I want the biaxial strain in the (001) plane at which HfCo2MoSi2 (Pmc2_1) has a volume per atom of 13.23 Å³, to within 0.02 Å³. To find it, I run PBE calculations in VASP. I can only carry out calculations at -1.5, -0.75, 0, +0.75 and +1.5 % and at no other setting.

My first calculation is at +1.5 %, and the result is 13.70 Å³. With the value too high, I use the fact that stretching a crystal usually gives it more volume and pick +0.75 % next. This gives 13.58 Å³. A straight line through the last two runs reaches the target at about -1.44 %. The nearest available setting is -1.5 %, which gives 13.23 Å³. This satisfies the tolerance, so no further run is needed.

I collect all of these runs in the following table, in the order in which I made them.

```
strain (%)  volume per atom (Å³)
1.5                        13.70
0.75                       13.58
-1.5                       13.23
```